The aim is to find the biaxial strain in the (001) plane that brings the maximum zone-centre phonon frequency without LO shift of KTaO3 (cubic perovskite) to 630.3 cm⁻¹, within 8.0 cm⁻¹. We answer this with PBEsol in VASP 6.6.1. The available settings are limited to -3.6, -2.4, -1.2 and 0 %.

We start at 0 % and obtain 532.9 cm⁻¹. Since the first run starts from the edge of the range and gives too low a value, the search can only move one way. The run with −2.4 % follows and gives 630.4 cm⁻¹. The search ends at −2.4 %, which gives 630.4 cm⁻¹ and thus meets the target.